**Screening crystals of space group Pnma to match a target effective hole mass**

Which of 10 crystals of space group Pnma had an effective hole mass of 1.25 mₑ, within 0.05 mₑ? To find out, we calculated the effective hole mass of one candidate at a time, using rev-vdW-DF2 in VASP 6.6.1.

The following table shows the band gap for each candidate, taken from earlier calculations.

```
candidate  band gap (eV)
As2Se3             0.475
SbSBr              1.605
MoO3               1.752
MoS3               0.636
SnI2               1.776
SnCl2              3.065
AsSI               1.221
AsPO4              4.585
SbSCl              1.529
Y2Se3              0.345
```

Our choice was guided by earlier results for crystals of space group Pnma. In those, a larger band gap had mostly come with a larger effective hole mass. The first candidate was As2Se3, and its effective hole mass came out as 0.33 mₑ. The last value was too low, so we looked for a larger band gap. With 1.529 eV, SbSCl fit, and it gave 0.67 mₑ. From a linear estimate through the last two points, the target lay near a band gap of 3.327 eV. The nearest candidate left was SnCl2, with 3.065 eV. Its result was 1.41 mₑ. The last value was too high, so we looked for a smaller band gap. With 1.776 eV, SnI2 fit, and it gave 0.98 mₑ. After four runs, the search ended without finding the crystal. The results, together with the rule we followed, put its band gap between 1.776 eV and 3.065 eV. None of the remaining candidates lay in that window. The nearest value we obtained was 1.41 mₑ, for SnCl2.